Effect of pressure on the mean nearest-neighbour distance of ZrTi2GeO8 (Cm)

Calculations with r2SCAN in VASP locate the pressure that brings the mean nearest-neighbour distance of ZrTi2GeO8 (Cm) to 1.9082 Å, within 0.0010 Å. Results are available solely for 0, 2.5, 5 and 10 GPa.

Initially, at 0 GPa, the value is 1.9162 Å.

With the current value too high, the search moves to 2.5 GPa, because pressure usually brings the atoms closer together. This setting gives 1.9089 Å.

This is within the tolerance of the target, and the search ends.